This section describes a search among 9 crystals that contain cadmium for a mean nearest-neighbour distance of 2.121 Å, allowing 0.030 Å. Candidates are calculated one at a time with MACE-MPA-0 in MACE 0.3.16.

Before the search begins, the mean atomic mass is known for all candidates. The values are listed below.

| candidate | structure | mean atomic mass (u) |
|---|---|---|
| Cd7Se2S5 | R3m | 78.9 |
| Zn5CdO6 | P3m1 | 44.6 |
| MgCd3O4 | Cmc2_1 | 53.2 |
| AlCdAuO4 | R3m | 57.2 |
| CdPb6Te5Se2 | R3m | 153.7 |
| Zn2CdHgS4 | Cm | 71.5 |
| Cd3SeS2 | P-3m1 | 80.1 |
| CdSiTeC | P3m1 | 70.0 |
| Cd3SiO | Imma | 76.3 |

To guide the choice, we rely on earlier results for crystals that contain cadmium: in these, a higher mean atomic mass is mostly found together with a larger mean nearest-neighbour distance. We begin with AlCdAuO4, whose mean nearest-neighbour distance comes out at 2.032 Å. Too low. Following the rule of thumb, we move to a higher mean atomic mass and calculate CdSiTeC (70.0 u), which gives 2.122 Å. This crystal therefore meets the target of 2.121 Å within the tolerance, and the search ends after two runs.